Which biaxial strain in the (001) plane gives Pt2Si (I4/mmm) a mean nearest-neighbour distance of 2.4960 Å, within 0.0004 Å? Runs with PBE in CP2K 2026.2 are carried out until this is settled. Only the settings -1, -0.5, 0, +0.5 and +1 % can be used in the calculations.

A first calculation is made at 0 %. The result is 2.4936 Å. The value obtained so far is too low. Since stretching a crystal usually moves its atoms apart, the next run uses +0.5 %, which gives 2.4958 Å. With this value the target of 2.4960 Å is met within the tolerance, and the search is finished.